In this exercise we look for the strain along [0001] under uniaxial stress at which SiO2 (P3_221) has a volume per atom of 13.07 Å³, within 0.01 Å³. The calculations are done with PBEsol in Quantum ESPRESSO. The setting cannot be varied freely here, because results can be obtained at 0, +0.75, +1.5 and +2.25 % and at no other values.

Starting at 0 %, we find 12.82 Å³. At this stage the value is too low. It is known that stretching a crystal usually gives it more volume, and so the setting +0.75 % should bring the value closer to the target. The run gives 12.91 Å³. Drawing a straight line through the last two results, we expect the target near +2.08 %. We therefore run at +2.25 %, the closest setting available, and obtain 13.07 Å³. This is within the tolerance of the target, so the search ends here.